The question here is at which biaxial strain in the (001) plane the minimum direct gap of CdP2 (Pna2_1) reaches 1.571 eV, within 0.007 eV. We'll answer it with optB86b-vdW calculations in VASP 6.6.1. The geometries come from an earlier relaxation with HSE06. Keep in mind that the choices are -2.4, -1.2, 0, +1.2 and +2.4 %. We can't do a run at any other setting.

We start at -1.2 % and get 1.631 eV. We're over the target. To see which way things go, we try 0 %, and that gives 1.676 eV. A linear estimate based on the last two runs says about -2.8 %. The nearest setting we have is -2.4 %, giving 1.571 eV. So we're within the tolerance, and that ends the search.